Matching a wanted band gap across crystals that contain silver

Among 14 crystals that contain silver, the aim is to find a crystal with a band gap of 3.114 eV, within 0.100 eV. Each candidate is calculated in turn, using HSEsol in VASP 6.6.1. Structural relaxation was carried out earlier with PBEsol, and the relaxed structures served as input for these calculations. The mean atomic mass of every candidate is already known and is listed in the table below.

| candidate | structure | mean atomic mass (u) |
|---|---|---|
| NaAgH2F4 | C2/m | 26 |
| ScAgO2 | R-3m | 46 |
| Ba2AgClO2 | R-3m | 75 |
| Ag2S | antifluorite | 83 |
| Ta3AgO8 | Pmmn | 65 |
| NaNb2AgO6 | R3 | 41 |
| RbHfAgTe3 | P2_1/m | 126 |
| InAgI2 | I4/mcm | 119 |
| AgReO4 | I4_1/a | 60 |
| AlIn5Ag6O12 | P-31m | 60 |
| BaAg2Se2 | P-3m1 | 102 |
| Ag5BiS4 | Cmc2_1 | 88 |
| Ag2O | Pn-3m | 77 |
| YAgSO | Pmm2 | 61 |

Since, among crystals that contain silver, the band gap has mostly been smaller where the mean atomic mass is higher, the workflow takes this into account when choosing the next candidate.

1. The search starts with NaNb2AgO6, and the calculation gives 3.267 eV.
2. Since the result lies above the target, a crystal with a higher mean atomic mass is taken next: ScAgO2, at 46 u, which gives 3.586 eV.
3. The result for ScAgO2 moved away from the target, against the rule of thumb, which shows that mean atomic mass is not all that matters. The search continues. Since the result lies above the target, a crystal with a higher mean atomic mass is taken next: AgReO4, at 60 u, which gives 3.047 eV.

Since the result lies within the tolerance around the target of 3.114 eV, this crystal is the one sought, and the search is complete.